Finding the biaxial strain in the (001) plane at which ZrHfCo4Si4 (Cmmm) reaches a given volume per atom

The volume per atom of ZrHfCo4Si4 (Cmmm) depends on the biaxial strain in the (001) plane. We seek the setting that gives 13.1 Å³, within 0.1 Å³, using calculations with PBEsol in VASP. Runs may be carried out at -1.5, 0, +1.5 and +3 %, and at no other settings.

At −1.5 %, the initial run gives 12.8 Å³.

We know from physics that stretching a crystal usually gives it more volume. With the present value too low, the appropriate next setting is 0 %, and the calculation there gives 13.1 Å³. The result is within the tolerance, so the target of 13.1 Å³ is met and no further runs are needed.